## Picking out one of the crystals of space group Pm that contain copper by its transverse speed of sound

Among 12 crystals of space group Pm that contain copper, I'm looking for one whose transverse speed of sound comes to 2.74 km/s, within 0.05 km/s. Method: SevenNet-l3i5 in SevenNet, one candidate per run.

Here is the mean nearest-neighbour distance for each candidate, taken from earlier calculations.

| candidate | mean nearest-neighbour distance (Å) |
|---|---|
| MgZnCdCuO4 | 2.01 |
| ZnGa2In2CuO8 | 2.00 |
| Ni2Cu3AgSn2 | 2.59 |
| Mg3CdCu2Te6 | 2.73 |
| ZnCdCu2O4 | 2.00 |
| InCu2Ag | 2.69 |
| Zr2CoCu | 2.68 |
| Co3NiCu4 | 2.48 |
| Cu9Ag3Sn4 | 2.67 |
| CoNiCuGe2 | 2.41 |
| Cu2AgGe | 2.58 |
| Cu2Ir2W3Mo | 2.69 |

Earlier results for crystals of space group Pm that contain copper show that those with a larger mean nearest-neighbour distance mostly have a lower transverse speed of sound. That guides which candidate to try.

The first run is for Zr2CoCu: 1.46 km/s. The result is below the target, so the next candidate should have a smaller mean nearest-neighbour distance. ZnGa2In2CuO8 has 2.00 Å and comes out at 2.70 km/s. That is the one. Finished after two runs.